Setting the volume per atom of TiCrN2 (P4/mmm) by adjusting the strain along [001] under uniaxial stress

Using PBE in VASP 6.6.1, we look for the strain along [001] under uniaxial stress that brings the volume per atom of TiCrN2 (P4/mmm) to 9.06 Å³, within 0.01 Å³. The set of possible runs is fixed: -3, -2, -1 and 0 %.

A first calculation at -2 % yields 9.13 Å³. As stretching a crystal usually gives it more volume, and the result so far is too high, -3 % is tried next. It yields 9.06 Å³. That is within the tolerance, and the search is complete.